Goal: find the thickness of a film with (0001) faces at which TaSi2 (P6_422) has a density of states near the Fermi level of 0.838 states/eV per atom, within 0.010 states/eV per atom. We use PBEsol calculations in VASP 6.6.1. The data set covers 6.6, 8.7, 10.9 and 13.1 Å and no other settings.

Run 1 is at 10.9 Å. The result is 0.714 states/eV per atom. The result is below the target. A second run at 6.6 Å shows the direction. It gives 0.843 states/eV per atom. This matches the target of 0.838 states/eV per atom within the tolerance. The search stops after two runs.